Choice of strain along [0001] under uniaxial stress for a target volume per atom in CdPbTeSe (R3m)

Problem: at which strain along [0001] under uniaxial stress does the volume per atom of CdPbTeSe (R3m) reach 28.700 Å³, within 0.020 Å³? Calculations with r2SCAN in the unnamed plane-wave code answer this. Admissible settings: -1.6, -0.8, 0, +0.8 and +1.6 %. No intermediate values can be computed.

Starting at 0 % gives 28.653 Å³. The last result is too low, and stretching a crystal usually gives it more volume. Accordingly, +0.8 % is tried next. It yields 28.730 Å³. Between 0 % and +0.8 % there is no further setting, and the target 28.700 Å³ falls between their results. Neither is within the tolerance. The best available setting is +0.8 %, which gives 28.730 Å³. Interpolating linearly gives an estimate of about +0.49 %.